The aim of this search is to find which of 10 crystals of three elements has a maximum zone-centre phonon frequency without LO shift of 265 cm⁻¹, within 30 cm⁻¹. The maximum zone-centre phonon frequency without LO shift is calculated with MACE-MPA-0 in MACE for one candidate at a time. Each candidate's mean atomic mass is known from the outset and is listed below.

```
candidate                  mean atomic mass (u)
Ge3Sn4Pb (Pm)                               112
ScInS3 (P6_3/mmc)                            51
Ge2SnC (R3m)                                 69
BaHfS3 (I4/mcm)                              82
Ta4Al3C6 (P6_3/mmc)                          67
SnSiO4 (Pc)                                  35
Ti4C3N (Pm-3m)                               30
TiGeO3 (cubic perovskite)                    34
NiReP (half-Heusler)                         92
Nb4AlN5 (R-3m)                               47
```

Earlier results for crystals of three elements indicate that a higher mean atomic mass mostly goes together with a lower maximum zone-centre phonon frequency without LO shift. The choice of candidates was based on this.

1. The first candidate is SnSiO4, and its maximum zone-centre phonon frequency without LO shift comes out as 1032 cm⁻¹.
2. With the result too high, Ge3Sn4Pb is chosen next for its higher mean atomic mass of 112 u. It gives 195 cm⁻¹.
3. As this is below the target, the next candidate is NiReP, whose mean atomic mass of 92 u is lower. Its calculation yields 213 cm⁻¹.
4. The value falls short of the target, and the search therefore moves to a lower mean atomic mass. For Ge2SnC, with a mean atomic mass of 69 u, the result is 536 cm⁻¹.
5. A linear estimate from the two most recent results places the target near a mean atomic mass of 88 u. Among the crystals left, BaHfS3, with 82 u, is closest and yields 411 cm⁻¹.

At this point the search comes to an end without a match. Taken together, the results so far and the rule that guided the search place the wanted crystal at a mean atomic mass between 82 u and 92 u, yet none of the candidates not yet tried falls in that interval. The closest result was that of NiReP, at 213 cm⁻¹.